The density of In4Sb2AsP (Cm) is to reach 5.401 g/cm³ within 0.010 g/cm³. The biaxial strain in the (001) plane needed is found by calculations with PBEsol in VASP. Of all settings, only 0, +1, +2 and +3 % can be used for runs.

At 0 % the value is 5.481 g/cm³. The result is too high, and stretching a crystal usually lowers its density. The search therefore continues with +2 %, giving 5.371 g/cm³.

The last two runs, joined by a straight line, put the target near +1.5 %. At +1 %, the closest setting available: 5.426 g/cm³. No setting meets the target of 5.401 g/cm³. The neighbouring settings +1 % and +2 % bracket it, but neither is within tolerance. Closest is +1 % with 5.426 g/cm³. A linear interpolation reaches the target at about +1.5 %.